A crystal is sought among 11 crystals that contain aluminium whose minimum direct gap lies within 0.10 eV of 1.47 eV. The candidates are calculated in turn with HSE06@PBE, run in GPAW 26.7.0. The structures were not relaxed with the method used here but were obtained earlier with PBEsol.

The following table gives the known mean atomic mass of every candidate.

```
candidate,structure,mean atomic mass (u)
AlGaS3,C2/m,38.58
AlGaIn4N6,P3m1,53.34
NaLiAl2S4,C222_1,26.52
AlInAs2,P-4m2,72.91
AlGa2Sb3,C222_1,88.62
Al2Ga2Bi2S9,Pbam,59.99
SrHfAl2O6,R32,41.61
AlInCdTe4,I-4,109.23
AlIn2N3,I-4m2,49.77
Al2AsP,Cm,39.96
AlIn2BN4,I-4,40.43
```

For crystals that contain aluminium, earlier results suggest that a higher mean atomic mass usually comes with a smaller minimum direct gap, so the choice follows that trend.

The first candidate is Al2AsP. Its minimum direct gap comes out as 2.43 eV.

The value is too high. Moving to a higher mean atomic mass, we calculate AlGaIn4N6, whose mean atomic mass is 53.34 u, and obtain 1.17 eV.

From a linear estimate, the target corresponds to a mean atomic mass of roughly 50.15 u. We therefore calculate AlIn2N3, whose mean atomic mass of 49.77 u is nearest to this, and obtain 1.50 eV.

With a result this close to 1.47 eV, this crystal is the one looked for, and the search is complete.